**Finding a crystal with a given electron affinity among films that contain tellurium**

It was to be found which of 11 films that contain tellurium reaches an electron affinity of 3.47 eV, within 0.03 eV. For this, the candidates were calculated one at a time with PBE, using the unnamed plane-wave code.

Earlier calculations have already provided the band gap of every candidate. These values are listed here:

```json
[
  {"candidate": "Zn3Cd2Te2S3(11-20)", "crystal structure": "R3m", "film": "6.3 Å", "band gap (eV)": 1.7},
  {"candidate": "Sn4PbTe4Se(100)", "crystal structure": "I4mm", "film": "6.8 Å", "band gap (eV)": 0.3},
  {"candidate": "MgTe(10-10)", "crystal structure": "NiAs type", "film": "7.3 Å", "band gap (eV)": 1.5},
  {"candidate": "InMo3Te3(0001)", "crystal structure": "P6_3/m", "film": "9.2 Å", "band gap (eV)": 0.2},
  {"candidate": "CdPbTeS(11-20)", "crystal structure": "R3m", "film": "8.5 Å", "band gap (eV)": 1.8},
  {"candidate": "Mg4TeSe3(11-20)", "crystal structure": "R3m", "film": "8.7 Å", "band gap (eV)": 2.3},
  {"candidate": "BeCdTeSe(11-20)", "crystal structure": "P3m1", "film": "8.3 Å", "band gap (eV)": 1.8},
  {"candidate": "Pb6Te2SeS3(100)", "crystal structure": "C2/m", "film": "19.8 Å", "band gap (eV)": 0.5},
  {"candidate": "ZnCdHgTe3(010)", "crystal structure": "Imm2", "film": "6.9 Å", "band gap (eV)": 1.1},
  {"candidate": "Zn4Te2SeS(010)", "crystal structure": "Cm", "film": "4.2 Å", "band gap (eV)": 2.5},
  {"candidate": "CdPbTe2(10-10)", "crystal structure": "R-3m", "film": "6.5 Å", "band gap (eV)": 0.6}
]
```

Among films that contain tellurium, earlier results indicate that the electron affinity is mostly smaller where the band gap is larger. This served as a guide in the search.

For Sn4PbTe4Se(100), the first candidate, the electron affinity came out as 4.14 eV. The result exceeded the target, and CdPbTeS(11-20), whose band gap was 1.8 eV, was chosen for its larger band gap. It gave 3.47 eV. This lies within the tolerance, and the search was stopped after two runs, with this crystal as the result.